**The lattice parameter a of NiPtSi (half-Heusler) as a function of the pressure**

The aim here is to find the pressure at which NiPtSi (half-Heusler) has a lattice parameter a of 5.4419 Å, to within 0.0090 Å, using PBE in the unnamed plane-wave code. The choice is restricted to the settings 0, 5, 10, 15 and 20 GPa, since runs are possible at these values only.

At 0 GPa, the starting point, the result is 5.6167 Å.

It is well established that pressure usually shortens the lattice parameters. With the current value too high, the sensible next choice is 5 GPa, and it yields 5.5660 Å.

A straight line through the last two runs reaches the target at about 17.2 GPa. The nearest available setting is 15 GPa, which gives 5.4817 Å.

From a linear estimate based on the last two runs, the target lies at about 19.7 GPa. Running at 20 GPa, the nearest available setting, yields 5.4457 Å.

Since this lies within the tolerance, no further runs are needed.